## Finding the pressure that gives NaBr (rock salt) a chosen minimum direct gap

The question is this. At which pressure does the minimum direct gap of NaBr (rock salt) reach 5.05 eV, within 0.03 eV? We answer it with calculations using rSCAN in Quantum ESPRESSO 7.5. The crystal structures were relaxed beforehand with r2SCAN, a different method from the one used for these values. Only a fixed set of settings can be run: 0, 1.5, 3 and 6 GPa.

A first calculation at 0 GPa gives 4.84 eV. The opening run, at one extreme of the settings, fell short of the target. Because of this, only settings on one side are left. We try 3 GPa next and obtain 5.21 eV. Drawing a straight line through the last two results, we expect the target near 1.7 GPa. We run at 1.5 GPa, the closest setting available, and obtain 5.04 eV. We are now within the tolerance, and the search is complete.